At which share of N replaced by C does TaW2N3 (Amm2) attain a density of 15.691 g/cm³ (tolerance 0.030 g/cm³)? This is addressed with rev-vdW-DF2 calculations performed in VASP. Calculations are available only at the following settings: 0, 16.7, 50, 83.3 and 100 %.

The first setting, 50 %, yields 15.431 g/cm³. The value falls short of the target, and the direction of change is not yet known. A run at 0 % gives 15.693 g/cm³. This agrees with the target within the tolerance. The search ends after two runs. An interpolated value of about 0.4 % corresponds to exactly 15.691 g/cm³.